For AlP (zinc blende), the biaxial strain in the (001) plane is varied until the mean nearest-neighbour distance comes within 0.001 Å of 2.381 Å. All runs use PET-MAD-S 1.6 in UPET. Calculations can be run at -1.2, 0, +1.2 and +2.4 % and at no other settings.

Starting at 0 % gives a value of 2.371 Å.

A value that is too low calls for a change of setting. It is known that stretching a crystal usually moves its atoms apart. This points to +1.2 %. With +1.2 %, the value is 2.381 Å.

The result of 2.381 Å at +1.2 % meets the target of 2.381 Å. In total the search needed two runs.